### Which pressure brings Mn (Fmmm) to the wanted change in volume per atom?

Our target is a change in volume per atom of −10.1 % for Mn (Fmmm), within 0.3 %. We vary the pressure and calculate each setting with PET-OMat-S in UPET. We restrict the search to 5, 10, 15 and 20 GPa, since the setup allows runs at these settings only.

Our first run uses 20 GPa and returns −10.7 %. Because the first run starts at the end of the available range and falls short of the target, the search continues only on the remaining side. Setting 10 GPa follows and yields −7.3 %. Since the target falls between the values at 10 GPa and 20 GPa, the next run is at 15 GPa. It yields −9.2 %. Between 15 GPa and 20 GPa, which sit next to each other among the available settings, the result crosses −10.1 % without either run landing within the tolerance. The search reports 20 GPa as the closest, at −10.7 %. Linear interpolation gives about 18.0 GPa.